This entry records a search over biaxial strain in the (100) plane for Ge2SnTe3 (Cm). The target is a volume per atom of 29.09 Å³, within 0.08 Å³, and each run is a PBE calculation in VASP. The available runs cover -3, -2, -1 and 0 % and nothing in between.

The first run, at 0 %, gives 30.27 Å³. At this point the value was too high, and it is known that stretching a crystal usually gives it more volume. Following that, I tried -2 %, which gave 29.26 Å³.

I go further in the same direction, to -3 %, and obtain 28.87 Å³. This search has no successful setting. Between the neighbouring settings -3 % and -2 % the result passes the target of 29.09 Å³, but neither run lands within the tolerance. I record -2 %, at 29.26 Å³, as the closest. A straight line between the two results crosses the target at about -2.4 %.